Using FLEUR at the LDA level, we search for the biaxial strain in the (001) plane that brings the maximum atomic spin moment of FeRu2Sn (Heusler) to 2.922 μB within 0.004 μB. All structures had previously been relaxed at the PBEsol level. Runs are available at -2.4, -1.2, 0, +1.2 and +2.4 % and at no intermediate values.

The first run, at 0 %, gives 2.947 μB. The value exceeds the target. Since a single run gives no direction, we try −1.2 % next, obtaining 2.923 μB. Since this matches the target of 2.922 μB within the tolerance, no further runs are needed.